For Co (P6_3/mmc), the share of Co replaced by Fe giving a lattice parameter c of 8.2179 Å, with a tolerance of 0.0030 Å, was searched for. The calculations were carried out at the MEAM level using LAMMPS. Only the settings 0, 2.78, 6.25 and 25 % can be used for the runs.

Initially, 2.78 % was used, and 8.1643 Å was obtained.

With the value below the target and only one run available, a second point was required. At 25 %, 8.2171 Å was obtained.

The target of 8.2179 Å is thus met within the tolerance, and the search is ended after two runs.